### Search for a target phonon-limited resistivity at 300 K among crystals that contain magnesium

This record addresses the following question: which of 9 crystals that contain magnesium has a phonon-limited resistivity at 300 K of 24.9 μΩ cm, within 2.0 μΩ cm? The phonon-limited resistivity at 300 K is calculated for one candidate at a time with r2SCAN in the unnamed plane-wave code. For reference, the Drude plasma energies of the candidates, taken from earlier calculations, are as follows.

```
candidate	Drude plasma energy (eV)
LiMg (CsCl type)	7.282
La3MgO (Pm-3m)	4.361
LiMg (P4/mmm)	7.268
MgScCu2 (Heusler)	5.763
MgAuSn (half-Heusler)	6.747
Mg2Zn (antifluorite)	7.479
MgZr2Ti (P4/mmm)	3.508
Y3Mg2Zn (P-3m1)	3.579
Ba3MgO (Pm-3m)	3.165
```

Earlier results for crystals that contain magnesium show that those with a higher Drude plasma energy mostly have a lower phonon-limited resistivity at 300 K. This guides the choice of the next candidate.

For MgAuSn, the first crystal calculated, the phonon-limited resistivity at 300 K is 7.5 μΩ cm. Too low, so the search moves to a lower Drude plasma energy. MgScCu2, with 5.763 eV, gives 13.6 μΩ cm. A straight line through the last two results puts the target at a Drude plasma energy of about 3.940 eV. Of the remaining candidates, Y3Mg2Zn comes nearest (3.579 eV) and gives 52.4 μΩ cm. The value is above the target. Next comes a crystal with a higher Drude plasma energy: La3MgO, at 4.361 eV. Its result is 26.2 μΩ cm. As the result falls within the tolerance, this crystal is the one the search was for.